Finding a crystal with the right elastic constant C12 among crystals of space group P4/mmm

The task is to pick, from 15 crystals of space group P4/mmm, the one whose elastic constant C12 is 131.58 GPa within 6.00 GPa. We work through the candidates one by one, using MACE-MPA-0+D3(BJ) in MACE.

The table below lists the volume per atom of each candidate, taken from earlier calculations.

```
candidate   volume per atom (Å³)
CsSnBr2Cl                  37.32
BaCaSn2O6                  13.78
K2SrH2Br2                  31.53
HfAl2SnO6                  10.16
NaAgCl2                    21.38
Ba2YBiO6                   16.23
LaScAl2O6                  10.15
CsRbPb2Cl6                 36.41
K4NiPtH4                   19.61
BaSrSeO                    26.74
TiPbTeO2                   18.05
LaLuAl2O6                  10.25
TiPbSeO2                   16.18
CsRbPb2Br6                 41.65
TaNbTl2O6                  13.55
```

Earlier results for crystals of space group P4/mmm show that those with a larger volume per atom mostly have a lower elastic constant C12. We can use this to guide our choice. First up is CsRbPb2Cl6, for which we obtain 9.84 GPa. To bring the value up toward the target, we try TaNbTl2O6, with a smaller volume per atom of 13.55 Å³. The result is 132.66 GPa. This is within the tolerance of the target, so this crystal is the one we were looking for.